Hf (hcp): setting the phonon-limited resistivity at 300 K by changing the shear strain between [0001] and [11-20]

At which shear strain between [0001] and [11-20] does the phonon-limited resistivity at 300 K of Hf (hcp) reach 31.87 μΩ cm, within 0.20 μΩ cm? Calculations with PBEsol in the unnamed code answer this. Only the values 0, +1.5, +3 and +4.5 % can be sampled in the calculations.

At 0 %, the first run gives 29.71 μΩ cm. Run one used the outermost setting, and the value came out too low. The remaining settings are all on one side. The search moved to +3 %. This run gave 31.87 μΩ cm. The result is within the tolerance, so the search stops. In total we made two runs.